### Electron affinity of ZnSnO3 (R-3) as a function of thickness of a film with (0001) faces

This search uses PBE+D3 in SIESTA 5.4.2 to find out at which thickness of a film with (0001) faces the electron affinity of ZnSnO3 (R-3) comes to 3.790 eV, within 0.060 eV. The geometries come from an earlier relaxation with PBEsol. The available settings are limited to 4.7, 9.4, 14 and 18.7 Å.

At 18.7 Å, the first result is 4.898 eV. Run one used an extreme setting, and its value was too high. That leaves settings on one side only, and 9.4 Å comes next, giving 4.530 eV. Since the last step helped but fell short, we continue to 4.7 Å. The result is 3.777 eV. That falls within tolerance, which finishes the search in three runs.